Runs with PBEsol in GPAW are to find the share of Cl replaced by I at which the band gap of Rb2CdCl4 (I4/mmm) is 1.586 eV, within 0.080 eV. Settings other than 0, 25, 50, 75 and 100 % cannot be run.

Beginning at 75 %: 1.886 eV. Too high, and the direction is not yet known, so a second run at 50 %: 2.341 eV.

The last two points, joined by a straight line, give about 91 %. Closest available is 100 %, giving 1.627 eV. The target of 1.586 eV is met within tolerance, so the search stops here.